Screening crystals that contain tantalum for a specified bulk modulus

This experiment searches 11 crystals that contain tantalum for a bulk modulus of 238.45 GPa, with a tolerance of 5.00 GPa. The bulk modulus of each candidate is obtained separately with PET-MAD-S 1.6 in UPET.

Values of formation energy from earlier calculations are given for all candidates in the table below.

| candidate | structure | formation energy (eV/atom) |
|---|---|---|
| ZrTaN2 | P-6m2 | −1.644 |
| Ta2Nb4AsP5 | Cm | −1.025 |
| TaAs | P-62m | 0.049 |
| Ti4TaC2N3 | R3m | −1.518 |
| TaNbN2 | P3m1 | −0.929 |
| HfTi2TaSi8 | Pm | −0.496 |
| ZrTa5CN5 | P3m1 | −1.257 |
| Ta2WMo3 | Amm2 | −0.063 |
| Ta2Nb3C2N3 | Amm2 | −1.013 |
| Ta6AlSiB4 | C2/m | −0.552 |
| TaN | NiAs type | −1.078 |

Earlier results for crystals that contain tantalum show that those with a higher formation energy mostly have a lower bulk modulus. This guides the choice of candidates.

First to be calculated is Ta2Nb3C2N3, with 258.72 GPa. Above target. Next: Ta6AlSiB4, higher formation energy (−0.552 eV/atom). Result: 187.83 GPa. Estimate (straight line through the last two results): formation energy about −0.881 eV/atom. Nearest remaining: TaNbN2 (−0.929 eV/atom). Result: 238.08 GPa. This crystal is therefore the one sought, and no further candidates are examined.